Which of 10 crystals of three elements has a band gap of 3.223 eV, within 0.200 eV? We calculate the band gap for one candidate at a time, using HSE06@PBE in GPAW 26.7.0. Before these calculations, the structures had been relaxed with a different method, PBEsol. We already know the mean atomic mass for all candidates. The table shows these values.

| candidate | structure | mean atomic mass (u) |
|---|---|---|
| CaMg2As2 | P-3m1 | 47.7 |
| BaSr3F8 | C2/m | 46.0 |
| InB3P4 | I-42m | 33.9 |
| Li5BrCl4 | Immm | 25.6 |
| NaTa3O8 | Pmmn | 57.8 |
| Al2Si2O7 | C2/c | 20.2 |
| Si3GeO8 | P3m1 | 23.7 |
| ZnPbS2 | P6_3mc | 84.2 |
| Na3PS4 | I-43m | 28.5 |
| Al2InAs3 | P3m1 | 65.6 |

The choice was guided by earlier results for crystals of three elements. In that group, those with a higher mean atomic mass mostly have a smaller band gap.

Our first candidate is CaMg2As2, with a calculated band gap of 1.936 eV.

The result is below the target. The next candidate should have a lower mean atomic mass. We choose InB3P4, at 33.9 u. It gives 1.274 eV.

For InB3P4, the result went the wrong way. The rule of thumb does not hold here. The mean atomic mass alone does not decide the result. The search goes on. Since the result is too low, we look for a lower mean atomic mass. Si3GeO8 has 23.7 u. Its result is 6.655 eV.

A linear estimate from the last two results gives a mean atomic mass of about 30.2 u. Na3PS4 is the closest of the remaining candidates, with 28.5 u. It gives 3.342 eV.

This result is within the tolerance, so the search is over. This is the crystal we wanted.